### Searching crystals that contain aluminium for a given estimated Vickers hardness

One candidate at a time, PET-MAD-S 1.6 calculations in UPET give the estimated Vickers hardness of 8 crystals that contain aluminium until one reaches 3.8 GPa, within 0.3 GPa.

Known from earlier calculations, the formation energy values of the candidates are as follows.

```
candidate     structure  formation energy (eV/atom)
Al2Ga2SbP3         Amm2                      -0.462
Al3In3Sb5P         P3m1                      -0.230
Al5Ga3P4N4           P1                      -0.700
AlGa3PN3             Cm                      -0.599
Al4In2PN5          P3m1                      -0.841
Al2Ga3Sb2As3       Imm2                      -0.392
GaAlN2             P3m1                      -1.158
AlGaIn2SbAs3       Pmm2                      -0.375
```

The choice rests on earlier results for crystals that contain aluminium. There, the estimated Vickers hardness is mostly lower where the formation energy is higher.

AlGa3PN3 comes first, with an estimated Vickers hardness of 12.7 GPa. The last result is above the target, so the search moves to a higher formation energy. Al3In3Sb5P, with -0.230 eV/atom, gives 3.7 GPa. That matches 3.8 GPa within the tolerance, so this is the crystal.